Screening germanium-doped crystals by their change in volume per atom

Here 10 germanium-doped crystals are checked one at a time for a change in volume per atom of -0.5 %, to within 0.1 %, using CHGNet 0.3.0+D3(BJ) in the chgnet package. We have the distance to the site's neighbours for all candidates from earlier calculations. They are listed here.

\begin{tabular}{lrrr}
\hline
candidate & crystal structure & defect & mean distance to neighbours (Å) \\
\hline
Al5GaSb2P4 & Cm & Ge-doped, cell of 24 atoms & 2.47 \\
Si4SnC5 & R3m & Ge-doped, cell of 30 atoms & 1.98 \\
Ga4SeS3 & P3m1 & Ge-doped, cell of 32 atoms & 2.45 \\
InSe & P6\_3/mmc & Ge-doped, −4.5\% biaxial strain in the (0001) plane, cell of 32 atoms & 2.54 \\
MnAl2Te4 & I-42m & Ge-doped, cell of 28 atoms & 2.69 \\
In2Si2O7 & C2/m & Ge-doped, cell of 33 atoms & 1.75 \\
Zn3P2 & P4\_2/nmc & Ge-doped, cell of 40 atoms & 2.50 \\
Ga2SbAs & P-4m2 & Ge-doped, cell of 32 atoms & 2.46 \\
AlGaO3 & R32 & Ge-doped, cell of 40 atoms & 1.94 \\
GaIn3As4 & P-43m & Ge-doped, cell of 32 atoms & 2.47 \\
\hline
\end{tabular}

For germanium-doped crystals, the distance to the site's neighbours and the change in volume per atom have mostly moved in opposite directions in earlier results. So we pick candidates with that in mind. We start with Ge-doped Al5GaSb2P4 and get 1.7 %. That is above the target. A crystal with a larger distance to the site's neighbours should help, so Ge-doped MnAl2Te4 (2.69 Å) is next, giving -0.6 %. This is the one. No further candidates are needed.